The question for this part of the work was which of 12 crystals that contain tin reaches a minimum direct gap of 1.187 eV, within 0.100 eV. We answered it with r2SCAN+rVV10 calculations in the unnamed plane-wave code, one candidate after another.

The mean nearest-neighbour distance of each candidate is known from earlier calculations and is listed in the table below.

| candidate | mean nearest-neighbour distance (Å) |
|---|---|
| CaZnSn2O4 (P4mm) | 2.13 |
| SnBiSbTe4 (R-3m) | 3.08 |
| SnC (wurtzite) | 2.18 |
| Sr2HfSnO6 (Fm-3m) | 2.20 |
| HfSn3O8 (C2/m) | 2.05 |
| GeSnBi4Te8 (C2/m) | 3.04 |
| Ca2TiSnO6 (Fm-3m) | 2.10 |
| Zr2SiSnO8 (Cmm2) | 1.91 |
| SnAsBr (P3m1) | 2.76 |
| TaInSn2O6 (P4/mmm) | 2.14 |
| SnSeS (C2/m) | 2.62 |
| Zr3SnPb2O9 (P-3m1) | 2.19 |

Since earlier work on crystals that contain tin found that a larger mean nearest-neighbour distance usually accompanies a smaller minimum direct gap, the candidates were chosen with this in mind. Our starting point was GeSnBi4Te8, for which the calculation gave 0.755 eV. Since the value lay below the target, the next candidate was SnAsBr, which has a smaller mean nearest-neighbour distance of 2.76 Å, and its calculation returned 1.136 eV. The search therefore stopped with this crystal as the one being looked for.